The aim is the biaxial strain in the (001) plane that brings the density of states near the Fermi level of Nb3Si (I-4) to 0.734 states/eV per atom, within 0.005 states/eV per atom. Calculations with AM05 in Quantum ESPRESSO answer this. The structures had been relaxed with PBE before these calculations. The accessible settings are limited to -2.25, -1.5, -0.75 and 0 %.

The first run, at 0 %, gives 0.820 states/eV per atom. The first run used an extreme setting and gave a value above the target, so only settings on one side remain. The next is -0.75 %, which gives 0.811 states/eV per atom. Continuing in the same direction to -1.5 % gives 0.734 states/eV per atom, as the last step was not large enough. This is within tolerance of the target, and the search ends.